The formation energy of ZrRuSi (P-62m) depends on the share of Si replaced by V. Target: −1.0126 eV/atom, tolerance 0.0400 eV/atom. Each run is an r2SCAN calculation in the unnamed code. Runs are possible at 0, 33.3, 66.7 and 100 % only.

At 100 %, the first calculation gives −0.1883 eV/atom.

Too high on the first run, which used an end setting. The remaining settings all lie on one side. Next: 66.7 %. Result: −0.4307 eV/atom.

The change helped but fell short. A run further out, at 0 %, gives −0.9994 eV/atom.

That meets the target of −1.0126 eV/atom within the tolerance. No further runs are needed.